### Screening crystals of space group Cmmm for a target volume per atom

The aim is to find, among 14 crystals of space group Cmmm, a crystal whose volume per atom is 15.1 Å³ to within 0.2 Å³. Candidates are calculated one after another using revTPSS in VASP 6.6.1.

For all candidates, the mean atomic mass is available in advance, as follows.

```
candidate  mean atomic mass (u)
Ti3TaW4                     132
Sc4AlGaN6                    30
TaAl                        104
YIn3N4                       61
AlW                         105
YAl2InN4                     39
ZrSiO4                       31
HfSiSn2O8                    48
TaCo2Mo                      99
TaW4Mo3                     151
WMo                         140
AlMo                         61
CaGe2                        62
NbAl                         60
```

Among crystals of space group Cmmm, a higher mean atomic mass has in earlier results mostly gone together with a larger volume per atom. The search makes use of this tendency.

The first result, for TaCo2Mo, is 13.1 Å³. The last value being too low, Ti3TaW4 follows, with a higher mean atomic mass of 132 u. It returns 15.9 Å³. The last value being too high, AlW follows, with a lower mean atomic mass of 105 u. It returns 15.1 Å³. With this result inside the tolerance, the crystal is identified and the search stops.